The aim is to find the pressure at which PbTe (rock salt) has a density of 8.42 g/cm³, within 0.02 g/cm³. The density is calculated with PBEsol in VASP. The available settings are limited to 0, 0.5, 1, 1.5 and 2 GPa.

At 0 GPa, the first run yields 8.32 g/cm³. Given that pressure raises the density and that the present value is too low, the next run uses 1 GPa. Its result is 8.50 g/cm³. From a linear estimate through the last two points, the target lies at about 0.56 GPa. The run at the nearest available setting, 0.5 GPa, gives 8.41 g/cm³. This meets the target of 8.42 g/cm³ within the tolerance, and no further runs are needed.